The aim is to find, among 10 crystals that contain antimony, a crystal whose maximum zone-centre phonon frequency without LO shift comes to 258.2 cm⁻¹ within 20.0 cm⁻¹. The maximum zone-centre phonon frequency without LO shift of one candidate at a time is calculated with PET-OMat-S in UPET. The table below shows the mean nearest-neighbour distance of every candidate, as known from earlier calculations.

```
candidate              mean nearest-neighbour distance (Å)
Sc2NbVGa4Sb4 (C222)                                   2.80
AlBSbAs (R3m)                                         2.25
FeNiSb (half-Heusler)                                 2.54
In5Sb4N (R3m)                                         2.67
Si2GeSb4 (P2_1/m)                                     2.67
In2Ni3Pd3Sb2 (Pmm2)                                   2.61
Al2GaSbN2 (P2_1)                                      2.07
InNi2BiSb2 (R3m)                                      2.70
KV2SbO8 (R-3)                                         1.87
ZnSiSbP (Pmm2)                                        2.42
```

Earlier results for crystals that contain antimony show that those with a larger mean nearest-neighbour distance mostly have a lower maximum zone-centre phonon frequency without LO shift, and this guided the choice of candidates.

The search starts with AlBSbAs, whose maximum zone-centre phonon frequency without LO shift comes out at 583.3 cm⁻¹. Since the value lies above the target, the search moves to a larger mean nearest-neighbour distance and takes Si2GeSb4 (2.67 Å), which yields 329.5 cm⁻¹. The last two results, joined by a straight line, point to a mean nearest-neighbour distance of about 2.79 Å. Since Sc2NbVGa4Sb4 comes nearest among those left, with 2.80 Å, it is calculated next and gives 255.2 cm⁻¹. With this the search ended, since this crystal meets the target of 258.2 cm⁻¹, after three runs in total.